Which of the 9 crystals that contain zinc has a band gap of 4.22 eV, within 0.10 eV? To answer this, candidates were calculated one after another with r2SCAN+rVV10 in VASP. The crystal structures used in these calculations had previously been relaxed with PBE.

For each candidate the mean atomic mass is already available, and the values are listed below.

```
candidate           mean atomic mass (u)
Zn3TlPt3Sn (Amm2)                 138.06
Zn2Cd2Te3Se (Pmm2)                102.17
ZnCO3 (R-3c)                       25.08
ZnBe5O6 (Cm)                       17.20
Mg2Zn2CdO5 (R3m)                   37.18
ZnSiSb2 (I-42d)                    84.25
Zn4TeSe2S (P3m1)                   72.39
Zn5CdO6 (P3m1)                     44.61
MgZnTe2 (P3m1)                     86.22
```

For crystals that contain zinc, previous calculations indicate that those with a higher mean atomic mass mostly have a smaller band gap, and the next candidate was chosen on this basis. Zn3TlPt3Sn was calculated first, with a band gap of 0.00 eV. Since the value was too low, Mg2Zn2CdO5 was calculated next, its mean atomic mass of 37.18 u being lower. The result was 1.04 eV. The result lies below the target. The next candidate, ZnBe5O6, has a lower mean atomic mass (17.20 u) and gave 4.64 eV. Fitting a straight line to the last two results suggests a mean atomic mass of roughly 19.53 u. ZnCO3, at 25.08 u, is the closest of the candidates left and gave 4.17 eV. This crystal thus satisfies the target of 4.22 eV and concludes the search.